### Finding the pressure that gives RbKBrF (Pmmm) the wanted volume per atom

Problem: at which pressure does the volume per atom of RbKBrF (Pmmm) reach 24.4 Å³, to within 0.1 Å³? We answer this with PET-OMAD-S calculations in UPET 0.3.1. Keep in mind that calculations are available only at 0, 1, 2 and 3 GPa, so the answer has to be one of these settings.

Starting at 0 GPa, we find 26.5 Å³. So far the result is too high. Recall that pressure lowers the volume per atom. Following that, we try 2 GPa next and obtain 24.4 Å³. The target is met within the tolerance, and the search is complete.